# How to pick, from crystals that contain aluminium, a crystal with a chosen formation energy

Which of 11 crystals that contain aluminium has a formation energy of -2.68 eV/atom, within 0.10 eV/atom? We calculate the formation energy with PBE in VASP 6.6.1, one candidate at a time. Here is the mean nearest-neighbour distance for each candidate, as found in earlier calculations.

```
candidate     structure  mean nearest-neighbour distance (Å)
AlCuMo2Se8           P2                                 2.46
AlGaBi2             R3m                                 2.79
Ti4AlMo2Sn         R-3m                                 2.73
YScAl2N4           Cmmm                                 2.21
Al2Ga3SbAs3P         Cm                                 2.47
AlGaFeF9           P3m1                                 1.86
Ta3Al4C6           R-3m                                 2.07
Al3CuPtRh3         P4mm                                 2.58
HfAl3Co4          Im-3m                                 2.55
LaAl2BiO6        P4/mmm                                 2.06
AlGa3Au4O8        P-3m1                                 2.03
```

A useful pattern from earlier results: among crystals that contain aluminium, a larger mean nearest-neighbour distance mostly comes with a higher formation energy. We will use this as a guide.

1. Our first calculation is for Ta3Al4C6, with a result of -0.33 eV/atom.
2. To bring the value down toward the target, we try AlGaFeF9, with a smaller mean nearest-neighbour distance of 1.86 Å. The result is -2.74 eV/atom.

We are now close enough to the target of -2.68 eV/atom, and this crystal is the one we wanted.